At which biaxial strain in the (001) plane does the volume per atom of SrScIr4 (F-43m) reach 18.278 Å³, within 0.020 Å³? Calculations with SevenNet-l3i5 in SevenNet answer this. Only the settings 0, +1.5, +3 and +4.5 % are available for a run, and the search stays within them.

The first run, at 0 %, gives 18.158 Å³.

The current result is too low. Since stretching a crystal usually gives it more volume, the next run moves to +1.5 %, which gives 18.291 Å³. This lies within the tolerance, so the search stops after two runs.